This section determines the share of Se replaced by S at which TaCu3Se4 (P-43m) attains a mean nearest-neighbour distance of 2.431 Å, with a tolerance of 0.006 Å. All runs use PBEsol in the unnamed code. The settings open to calculation are 0, 25, 50, 75 and 100 %.

We begin at 100 %. The result is 2.316 Å. The opening run sat at one end of the range of settings. Its value is too low. This leaves only the settings on one side. The search continues with 75 %, which yields 2.324 Å.

The direction was right, but the step was too short. At 25 %, further along, the value is 2.353 Å. A further step in the same direction is needed. The run at 0 % gives 2.431 Å. This value is close enough to the target of 2.431 Å. No further run is needed.